To find which of 12 crystals of space group Pmn2_1 has a mean nearest-neighbour distance of 2.16 Å, within 0.03 Å, we run rev-vdW-DF2 calculations in VASP 6.6.1 on one candidate at a time.

The mean atomic mass of every candidate is already known:

```
candidate  mean atomic mass (u)
GeSnSeS                    75.6
BiSbS2I2                  108.1
Ge2BrN                     59.8
GeSnTeSe                   99.5
HgSnTeSe                  131.5
Ge2NF                      44.6
CdPbSe2                   119.4
SnPbO2                     89.5
Ge2PBr                     64.0
MgGeF4                     28.8
TaCrTe4                   123.9
PtWSe4                    115.8
```

In earlier results for crystals of space group Pmn2_1, the mean nearest-neighbour distance mostly rises with the mean atomic mass, so a higher mean atomic mass points to a larger mean nearest-neighbour distance. This guides our choice.

First comes Ge2PBr: 2.50 Å.

That is too high, so the next crystal should have a lower mean atomic mass: MgGeF4, with 28.8 u. It gives 2.01 Å.

A straight line through the last two results puts the target at a mean atomic mass of about 39.6 u. Of the crystals left, Ge2NF (44.6 u) comes nearest, and it gives 2.06 Å.

Too low. We pick a crystal with a higher mean atomic mass, Ge2BrN (59.8 u), and get 2.18 Å.

The answer is Ge2BrN, with 2.18 Å.